The aim is to find the biaxial strain in the (0001) plane that brings the volume per atom of Pb2TeSe (R-3m) to 32.62 Å³, within a tolerance of 0.04 Å³. The calculations are carried out with PET-MAD-S 1.6 in UPET 0.3.1. It should be recorded that runs were possible at -1, 0, +1 and +2 % and at no other settings.

Starting at 0 %, the calculation yielded 32.38 Å³.
The present result is too low, and because stretching a crystal usually gives it more volume, the appropriate side of the range is clear. The next run, at +2 %, returned 32.87 Å³.
A linear estimate from the last two results places the target near +1.0 %. The run at +1 %, the closest setting available, gave 32.63 Å³.
The result agrees with the target of 32.62 Å³ within the tolerance, so no further runs are needed. The search took three runs.